The workflow calculates the effective electron mass of 10 crystals that contain silicon, one at a time. It stops when a result lies within 0.01 mₑ of 0.32 mₑ. The calculations use LDA in GPAW. Before these calculations, the structures had been relaxed with PBEsol.

Earlier calculations provide the starting data. The table lists the band gap for each candidate.

```
candidate          band gap (eV)
SiO2 (I4_1/amd)              6.1
HfSiGe2O8 (Immm)             2.3
Si2GePbO8 (C2/m)             1.3
HfSiGeSnO8 (Imm2)            2.2
HfSi5N8 (I-4)                3.3
Si3GeO8 (P2/m)               3.8
ZnSiO3 (R32)                 3.2
SnSiO4 (I4_1md)              2.4
Mg2SiSnN4 (Pc)               2.4
Mg2SiGeN4 (Pc)               3.5
```

Earlier results cover crystals that contain silicon. They show that a larger band gap mostly comes with a larger effective electron mass. The workflow uses this to pick candidates. Candidate one is Si2GePbO8. It yields 0.26 mₑ. The result lies below the target. The search moves to a larger band gap. The next candidate is HfSiGeSnO8, with 2.2 eV. It yields 0.30 mₑ. This result is too low. The next candidate therefore has a larger band gap. It is HfSiGe2O8, with a band gap of 2.3 eV. Its result is 0.32 mₑ. This crystal meets the tolerance. The search among candidates is complete.